**What share of Ta replaced by V brings TaC (rock salt) to the wanted mean nearest-neighbour distance**

At which share of Ta replaced by V does the mean nearest-neighbour distance of TaC (rock salt) reach 2.1989 Å, within 0.0080 Å? Calculations with PET-MAD-S 1.6 in UPET 0.3.1 answer this. Calculations can only be carried out at the following settings: 0, 25, 50, 75 and 100 %.

We start at 75 %. The result is 2.1277 Å. The value lies below the target, but from one run we cannot tell which way to move. A run at 100 % gives 2.0722 Å. A linear estimate based on the last two runs gives about 43 %. Running at the nearest setting, 50 %, yields 2.1670 Å. A straight line through the last two runs reaches the target at about 33 %. The nearest available setting is 25 %, which gives 2.2008 Å. The search is therefore complete after four runs, with the result within the tolerance.